The maximum zone-centre phonon frequency without LO shift of crystals that contain arsenic and the choice of a candidate

The search is for a crystal among 11 crystals that contain arsenic whose maximum zone-centre phonon frequency without LO shift is 223 cm⁻¹, within 10 cm⁻¹. Candidates are calculated one at a time with MACE-MPA-0 in MACE. Below, each candidate is listed with its mean atomic mass, which is already known.

```
candidate,mean atomic mass (u)
CsNdNi4As4 (C2/m),81
AlIn2As3 (Pm),80
Ga4Sb2AsP (Pm),79
Ga5SbAs2P2 (R3m),68
Al2B3As5 (R3m),46
Ga3InBiAs3 (Amm2),95
AlBiSbAs (R3m),108
SrMgCuAs2 (P3m1),65
Ga7SbAs3N3 (R3m),63
Al8Sb3As3P2 (P3m1),54
Ga2In3Sb4As (R3m),105
```

Previous results for crystals that contain arsenic show mean atomic mass and maximum zone-centre phonon frequency without LO shift mostly moving in opposite directions, those with a higher mean atomic mass having a lower maximum zone-centre phonon frequency without LO shift. This guides the selection. Al8Sb3As3P2 is taken first, with a result of 419 cm⁻¹. Since the value is too high, Ga3InBiAs3 is chosen next for its higher mean atomic mass of 95 u. It yields 227 cm⁻¹. The result agrees with 223 cm⁻¹ within the tolerance, which identifies this crystal as the one sought.